Among 12 crystals that contain oxygen, we look for one with a band gap within 0.2 eV of 4.7 eV. Calculations with LDA in CP2K are run for one candidate at a time.

The table below lists the formation energy of every candidate, taken from earlier calculations.

```
candidate         structure  formation energy (eV/atom)
Bi4NClO4               C2/m                       -0.82
YTi2AgO6              I-42m                       -3.00
MgZnCu2O4              Pmmm                       -1.44
CaLa2TiO6            P2_1/c                       -3.60
ZnCuO2                P-4m2                       -1.08
LaCuO3     cubic perovskite                       -2.28
Mg2Hg3O5               Imm2                       -1.30
CaInAsO              P6_3mc                       -1.55
KScTi2O6               Amm2                       -3.26
BPO4                    I-4                       -2.57
SiGeO4                F-43m                       -2.35
CaGeSnO5               C2/c                       -2.36
```

For crystals that contain oxygen, earlier results show that formation energy and band gap mostly move in opposite directions: a higher formation energy usually means a smaller band gap. The choice follows from this. We begin with Bi4NClO4. Its band gap comes out as 0.5 eV. The result is below the target. We therefore turn to a crystal with a lower formation energy, namely SiGeO4 (-2.35 eV/atom), and obtain 4.8 eV. This is the crystal we were looking for, so the search ends here.